**Target ionisation energy for AlInBiAs (R3m): search over thickness of a film with (11-20) faces**

At which thickness of a film with (11-20) faces does the ionisation energy of AlInBiAs (R3m) come to 4.432 eV, within 0.009 eV? Calculations with RPBE in GPAW are used to answer this. Prior to these calculations, the structures were relaxed with r2SCAN. Runs can be performed at 6.7, 11.2, 15.6 and 20.1 Å, and at no other setting.

A first calculation at 15.6 Å gives 4.286 eV. The result falls short of the target. To establish the direction, a second run is made at 20.1 Å. It gives 4.249 eV.

The step went the wrong way, so the search turns to 6.7 Å, on the opposite side. The result is 4.432 eV. This lies within the tolerance of the target value, and the search ends here.

Table of all runs, listed in the order in which they were carried out:

\begin{tabular}{lr}
\hline
thickness (Å) & ionisation energy (eV) \\
\hline
15.6 & 4.286 \\
20.1 & 4.249 \\
6.7 & 4.432 \\
\hline
\end{tabular}